**Searching crystals of space group Cm for a given band gap**

Which of 9 crystals of space group Cm has a band gap of 1.534 eV, within 0.070 eV? The band gap was calculated for one candidate at a time with PBEsol in SIESTA 5.4.2.

Earlier calculations provide the formation energy for every candidate, as given in the following table.

```
candidate   formation energy (eV/atom)
HfGe3O8                          -2.08
Ti3Si3C5                         -0.10
Ti7TaSiC3                        -0.47
Al4GaAs5                         -0.43
LuScTa2Se8                       -0.92
YAlGaN3                          -1.38
Sc4In3N7                         -1.33
Zn4TeSe3                         -0.48
GeSnTe2                          -0.22
```

Within crystals of space group Cm, the formation energy and the band gap have mostly moved in opposite directions in earlier results, those with a higher formation energy having a smaller band gap. The next candidate is chosen accordingly.

1. Starting with Ti3Si3C5, the result is 0.000 eV.
2. To raise the result, a candidate with a lower formation energy is needed. Sc4In3N7, at -1.33 eV/atom, gives 1.492 eV.

The result for Sc4In3N7, 1.492 eV, lies within the tolerance, which ends the search after two runs.